This experiment searches 12 crystals that contain tellurium for a band gap of 1.45 eV, with a tolerance of 0.07 eV. The band gap of each candidate is obtained separately with r2SCAN in the unnamed plane-wave code.

The formation energy of each candidate is known from earlier calculations and is listed below.

```
candidate,formation energy (eV/atom)
CaLaAgTeO6 (F-43m),-1.897
Sc2TeS2 (Immm),-1.956
ZnPb2Te2Se (I4/mmm),-0.401
Cu2HgGeTeSeS2 (Cm),-0.280
Mg3Cd2Te3Se2 (Cm),-0.971
Mg3TeS2 (P3m1),-1.401
Pb4TeS3 (R-3m),-0.629
Sr2YInTe5 (Cmc2_1),-1.494
Cd2TeSe (P3m1),-0.644
PtPbTeSe (P4/mmm),-0.148
Pb4Te2SeS (P4/mmm),-0.530
Rb5AgTe3 (P-62m),-0.952
```

Among crystals that contain tellurium, earlier calculations indicate that a higher formation energy usually goes with a smaller band gap, and the search is guided accordingly.

First to be calculated is Pb4TeS3, with 0.79 eV. Below target. Next: Mg3TeS2, lower formation energy (−1.401 eV/atom). Result: 1.94 eV. The last two results, taken on a straight line, point to a formation energy of about −1.072 eV/atom. The next candidate is therefore Mg3Cd2Te3Se2 (−0.971 eV/atom), giving 1.89 eV. Too high. Moving to a higher formation energy, the search takes Cd2TeSe, whose formation energy is −0.644 eV/atom, and obtains 0.66 eV. Linear estimate from the last two results: a formation energy of about −0.854 eV/atom. The closest candidate left is Rb5AgTe3, at −0.952 eV/atom, which gives 1.41 eV. This is the crystal that was sought, and the search ends.